The target is a volume per atom of 22.27 Å³ for Al2SeS (P-6m2), with a tolerance of 0.10 Å³. The setting varied is pressure. Each run is an r2SCAN+D3(BJ) calculation in GPAW. The choice of setting is limited to 0, 1, 2 and 4 GPa.

Starting at 0 GPa gives a value of 23.28 Å³. The last result was too high. The choice of the next setting follows from the fact that pressure lowers the volume per atom. That setting is 1 GPa. It yields 22.57 Å³. Still short of the target, though the last step helped. The search goes on to 2 GPa. There the value is 22.04 Å³. 1 GPa and 2 GPa are neighbouring settings. The target of 22.27 Å³ lies between their results. Neither result is within the tolerance. The closer one is 2 GPa, with 22.04 Å³. A straight line between the two results reaches 22.27 Å³ at about 1.6 GPa.